## Choosing among crystals of space group F-43m by band gap

In this exercise, the band gap of 10 crystals of space group F-43m is calculated one candidate at a time, using r2SCAN in VASP, until one comes within 0.200 eV of 5.114 eV. Earlier calculations have already provided the mean nearest-neighbour distance for all the candidates, which are listed here.

| candidate | mean nearest-neighbour distance (Å) |
|---|---|
| MgCr4CoO8 | 1.978 |
| MgSc2N2F2 | 2.051 |
| K2GaBO4 | 1.930 |
| Mg2AgGe | 2.909 |
| Mg2AuGe | 2.884 |
| BeWO4 | 1.642 |
| KNbZnWO6 | 2.120 |
| Mn2AlCo | 2.558 |
| Mg2CuGe | 2.803 |
| CaZrHfPbO6 | 2.222 |

In earlier results for crystals of space group F-43m, crystals with a larger mean nearest-neighbour distance have usually had a smaller band gap. The search makes use of this trend.

For Mg2CuGe, the first candidate, the calculated band gap is 0.000 eV. To bring the value up, we pick a crystal with a smaller mean nearest-neighbour distance: BeWO4, at 1.642 Å. This gives 5.103 eV. That is within the tolerance, so the search ends here after two runs.